**Among crystals of space group Cm, a crystal with the wanted electronic permittivity**

Among 10 crystals of space group Cm, the aim is to find a crystal with an electronic permittivity of 6.3, within 0.2. The calculations use PBEsol in the unnamed plane-wave code and treat one candidate at a time. For each candidate, the band gap is already known from earlier calculations and is given below.

```
candidate,band gap (eV)
NbAl2SbO8,2.94
B4As3P,0.93
GaIn3Te2S4,1.56
YAl2InO6,2.64
NbIn2SbO8,1.88
Sc2SiGeO7,4.51
Al3GaIn2P6,1.34
NbGa2SbO8,2.47
Al5BP6,1.10
Mg4TeS3,1.83
```

Since earlier results for crystals of space group Cm show that those with a larger band gap mostly have a lower electronic permittivity, the band gap of each candidate offered a guide to where its electronic permittivity would lie.

For the first candidate, Al5BP6, the calculated electronic permittivity is 9.1.

The result is too high. Turning to a larger band gap, the next candidate is NbGa2SbO8 (2.47 eV), which gives 4.4.

A straight line through the last two results puts the target at a band gap of about 1.92 eV. Of the candidates left, NbIn2SbO8 comes nearest (1.88 eV), and it gives 4.4.

This is below the target, and GaIn3Te2S4 is chosen next for its smaller band gap of 1.56 eV. It yields 6.4.

GaIn3Te2S4 meets the target with 6.4, after four runs.